Calculations with revPBE+D3(BJ) in CP2K were used to determine the strain along [010] under uniaxial stress at which Zn4SiGe3N8 (P1) attains a minimum direct gap of 2.195 eV, within 0.004 eV. All calculations were performed on structures relaxed beforehand with r2SCAN. Only the settings -2.4, -1.2, 0, +1.2 and +2.4 % are accessible in the present set of runs.

Starting from 0 %, we obtain 2.167 eV. The value falls short of the target, and with a single run the direction is unknown. At -2.4 %, a second calculation gives 2.195 eV. No further settings were tried, as this value falls within the tolerance. The search thus required two runs.